**Searching among crystals of space group Pmm2 for a given density of states near the Fermi level**

Among 12 crystals of space group Pmm2, we look for one whose density of states near the Fermi level comes to 0.42 states/eV per atom, allowing 0.04 states/eV per atom. The density of states near the Fermi level is obtained with vdW-DF-C09 in SIESTA, candidate by candidate. Each candidate has a volume per atom known from earlier calculations. These values appear in the following table.

| candidate | volume per atom (Å³) |
|---|---|
| TiAlAg6 | 16.4 |
| InBSbN | 18.3 |
| Nb3AlRhMo3 | 15.9 |
| Co2NiCu | 10.7 |
| TiAlNi6 | 11.2 |
| VWC2 | 9.8 |
| Co2NiRh | 11.4 |
| Nb3AlPtMo3 | 16.1 |
| GaB3SbN3 | 17.7 |
| Cu3Ag3Sn2 | 16.2 |
| Nb3AlCuMo3 | 15.7 |
| Co2NiAg | 12.2 |

In the search that follows, one guide is the trend seen earlier for crystals of space group Pmm2: where the volume per atom is larger, the density of states near the Fermi level is mostly lower.

1. The first candidate is Nb3AlRhMo3, whose density of states near the Fermi level comes out at 1.21 states/eV per atom.
2. This is too high, so a crystal with a larger volume per atom comes next: GaB3SbN3, with 17.7 Å³. It gives 0.15 states/eV per atom.
3. A straight line through the last two results puts the target at a volume per atom of about 17.2 Å³. Of the crystals left, TiAlAg6 comes nearest, at 16.4 Å³, and gives 0.50 states/eV per atom.

In this case the search yields no crystal that meets the requirement. According to the calculations and the rule that directed the choice of candidates, the volume per atom sought lies between 16.4 Å³ and 17.7 Å³. None of the untried crystals has a value there. The closest of the results, 0.50 states/eV per atom, was obtained for TiAlAg6 in the course of three runs.